A wanted degree of spin polarisation near the Fermi level among crystals that contain cobalt

Here, 12 crystals that contain cobalt are candidates. One of them should have a degree of spin polarisation near the Fermi level of 16 %, within 4 %. The candidates are calculated one by one with rVV10, using the unnamed code. Earlier work provides mean nearest-neighbour distance for each candidate, as listed in the following table.

| candidate | structure | mean nearest-neighbour distance (Å) |
|---|---|---|
| In3Co2Au3 | P3m1 | 2.65 |
| CsLiCoF4 | P4/mmm | 2.18 |
| Co2CCl2 | P-3m1 | 2.19 |
| CoCuSe2 | P-4m2 | 2.42 |
| CoPd5I2 | I4/mmm | 2.75 |
| Al2Co | CdI2 type | 2.47 |
| Ga2CoS4 | P-3m1 | 2.31 |
| Al2CoAg | P4/mmm | 2.58 |
| CoHgPb2O4 | P4/mmm | 2.21 |
| CoPS3 | C2/m | 2.15 |
| ZnCoSe2 | P-4m2 | 2.50 |
| CoI2 | CdI2 type | 2.80 |

Among crystals that contain cobalt, a larger mean nearest-neighbour distance has mostly been found together with a lower degree of spin polarisation near the Fermi level. The choice of candidates is guided by this. First, CoPS3 is calculated. The result is 94 %. The value is too high. The next candidate, In3Co2Au3, has a larger mean nearest-neighbour distance (2.65 Å). For it, 30 % is obtained. By a linear estimate, a mean nearest-neighbour distance of about 2.76 Å is needed. The closest remaining candidate is CoPd5I2 (2.75 Å). The result is 39 %. For CoPd5I2, the value moved the wrong way. The mean nearest-neighbour distance is therefore not the only factor. The search goes on. Since the value exceeds the target, I took CoI2, whose mean nearest-neighbour distance is larger at 2.80 Å. The result was 14 %. This crystal is accordingly the one looked for, and no further crystals are examined.